## How the biaxial strain in the (010) plane can be chosen to give W3MoSi7Ge (Amm2) a set in-plane stress

Using PBE in VASP 6.6.1, we search for the biaxial strain in the (010) plane at which the in-plane stress of W3MoSi7Ge (Amm2) equals 12.75 GPa to within 1.00 GPa. The calculations, however, can be carried out only at -3, -1.5, +1.5 and +3 %, so any answer has to come from among these settings.

Starting at −1.5 %, we obtain −7.75 GPa. We know that more stretching needs more tensile stress. With the current value too low, this points us toward +3 %, and the run there gives 12.37 GPa. Since this is within the tolerance of the target, the search ends at this point.